Finding a match for a specified mean nearest-neighbour distance among crystals that contain zirconium

The goal was to identify which of 14 crystals that contain zirconium has a mean nearest-neighbour distance of 1.942 Å to within 0.030 Å. For this purpose, the mean nearest-neighbour distance was calculated with PBE+D3(BJ) in VASP, one candidate after another. The table below gives the known mean atomic mass for every candidate.

| candidate | structure | mean atomic mass (u) |
|---|---|---|
| ZrPbN2 | P3m1 | 81.6 |
| ZrSn3Se4S4 | P3m1 | 74.3 |
| ZrO2 | CdI2 type | 41.1 |
| ZrPtSe4 | P-3m1 | 100.4 |
| ZrHfAs2Br2 | P2/m | 96.6 |
| ZrHfSe4 | P2/m | 97.6 |
| Zr2HfTaSe8 | C2/m | 97.8 |
| CeZrS2O2 | R3m | 54.6 |
| ZrI4 | P2/c | 119.8 |
| ZrHfSnTe6 | P3m1 | 128.2 |
| Zr2SeS3 | P-6m2 | 59.6 |
| ZrNbGe2O8 | Pmm2 | 38.1 |
| ZrPtS4 | C2/m | 69.1 |
| ZrHfPtSe6 | P3m1 | 104.3 |

Earlier results for crystals that contain zirconium link a higher mean atomic mass to a larger mean nearest-neighbour distance in most cases, and this tendency served as a guide in choosing among them.

1. The search started with ZrPtSe4, whose mean nearest-neighbour distance comes out as 2.602 Å.
2. This is above the target, so we turned to a crystal with a lower mean atomic mass, namely ZrNbGe2O8 (38.1 u), which gives 1.949 Å.

Its value matches the target of 1.942 Å within the tolerance, so this is the crystal that was sought.